Target basal-plane thermal expansion coefficient at 300 K across crystals that contain potassium

Among 12 crystals that contain potassium, one with a basal-plane thermal expansion coefficient at 300 K of 11.79 ×10⁻⁶/K, within 1.00 ×10⁻⁶/K, is sought. Each candidate gets a separate PBEsol calculation in Quantum ESPRESSO. The formation energy of every candidate is known from earlier calculations:

| candidate | formation energy (eV/atom) |
|---|---|
| KLaO2 (R-3m) | -2.7005 |
| K2PtCl4 (P4/mmm) | -1.3890 |
| KNaTe (P4/nmm) | -0.9757 |
| KLiSe (P4/nmm) | -1.2209 |
| KYO2 (R-3m) | -2.8381 |
| KYS2 (R-3m) | -1.9518 |
| KHF2 (I4/mcm) | -2.3333 |
| KNbO2 (P6_3/mmc) | -2.2231 |
| KNbO3 (R3m) | -2.6083 |
| KLiTe (P4/nmm) | -1.0707 |
| KTlO2 (R-3m) | -1.1118 |
| K2NiCl4 (P4/mmm) | -1.4239 |

For crystals that contain potassium, earlier results show formation energy and basal-plane thermal expansion coefficient at 300 K mostly rising together. A higher formation energy therefore points to a larger basal-plane thermal expansion coefficient at 300 K. The search starts with KNbO3, which gives 4.12 ×10⁻⁶/K. Since the result lies below the target, KNbO2 comes next, with a higher formation energy of -2.2231 eV/atom. Its value is 6.98 ×10⁻⁶/K. A linear estimate gives a formation energy of about -1.5753 eV/atom for the target. Among those left, K2NiCl4 with -1.4239 eV/atom is closest, and its value is 34.56 ×10⁻⁶/K. The last two results, joined by a straight line, place the target at a formation energy of about -2.0837 eV/atom. KYS2, at -1.9518 eV/atom, is nearest and gives 11.93 ×10⁻⁶/K. That matches the target of 11.79 ×10⁻⁶/K, so this is the crystal sought. The search ends after four runs.